The task is to find the strain along [001] under uniaxial stress at which Sr2ZrO4 (I4/mmm) has a mean nearest-neighbour distance of 2.1490 Å. A deviation of 0.0009 Å is allowed. Each run is a calculation with PET-OMAD-S, done in UPET 0.3.1. Calculations are available only at -2.4, -1.6, -0.8 and 0 %.

The first run is at 0 %. It gives 2.1550 Å. We have a value that is too high. It is known that stretching a crystal usually moves its atoms apart. This points to -1.6 % as the next setting. That run gives 2.1421 Å. Draw a straight line through the last two results. It meets the target near -0.74 %. We run at -0.8 %, the closest setting. The result is 2.1484 Å. The target of 2.1490 Å is reached within the tolerance. The search ends after three runs.